### Determination of the share of Pb replaced by Sn at which LaPb3 (Cu3Au type) attains a specified lattice parameter a

This entry determines, by calculations with PBEsol in VASP, the share of Pb replaced by Sn that brings the lattice parameter a of LaPb3 (Cu3Au type) to 4.750 Å within 0.010 Å. The available runs are limited to the settings 0, 33.3, 66.7 and 100 %.

The first calculation, at 100 %, yields 4.731 Å. The search began at the end of the range. That first value was too low. So the remaining settings all lie on one side. Next comes 66.7 %, which gives 4.785 Å. Settings 66.7 % and 100 %, which are neighbours, give results either side of 4.750 Å, and neither lies within the tolerance, so no setting is found. The closest result is that of 100 %, namely 4.731 Å. A straight-line estimate puts the target at about 88 %.